We search among 14 films that contain oxygen for a crystal with an electron affinity of 2.999 eV, within 0.200 eV. We calculate the electron affinity for one candidate at a time with PW91 in SIESTA. We relax all crystal structures with PBEsol before these calculations.

We list the band gap of all candidates, taken from earlier calculations, in the table below.

| candidate | crystal structure | film | band gap (eV) |
|---|---|---|---|
| ZrTiO4(110) | C2/m | 10.9 Å | 3.168 |
| LaYO3(11-20) | P3m1 | 7.6 Å | 3.342 |
| Al2Si2O7(001) | – | 9 Å, Al at the surface | 4.853 |
| Si4PN3O2(110) | – | 9 Å, P at the surface | 1.860 |
| V2O5(010) | Pmmn | 5.8 Å | 1.588 |
| Ta2O5(010) | Cmmm | 6.5 Å | 1.817 |
| In2O3(100) | C2/m | 11.6 Å | 0.767 |
| Li2MnO2(0001) | P-3m1 | 15.7 Å | 1.030 |
| MgZnO2(100) | Pmn2_1 | 9.8 Å | 2.275 |
| PbCO3(010) | – | 8 Å, O at the surface | 3.524 |
| In2Si2O7(110) | C2/m | 5.2 Å | 2.063 |
| HfSO(001) | P2_13 | 8.5 Å | 2.134 |
| YAlO3(100) | Pnma | 10.7 Å | 3.630 |
| HfSnO4(100) | Cmmm | 10.2 Å | 1.097 |

The choice of candidates follows a trend seen in earlier results for films that contain oxygen. In these, a larger band gap usually comes with a smaller electron affinity.

We start with In2Si2O7(110) and obtain an electron affinity of 5.180 eV. The result lies above the target, which points to YAlO3(100) with its larger band gap of 3.630 eV. It yields 2.647 eV. A straight line through the last two results puts the target at a band gap of about 3.412 eV. Of the remaining candidates, LaYO3(11-20) comes closest (3.342 eV) and gives 0.675 eV. Against expectation, the result for LaYO3(11-20) is further from the target, so the band gap gives only partial guidance. We keep searching. To bring the value up, we move to HfSO(001), which has a smaller band gap (2.134 eV). Its result is 2.951 eV. The value matches the target of 2.999 eV within the tolerance, so this crystal ends the search after four runs.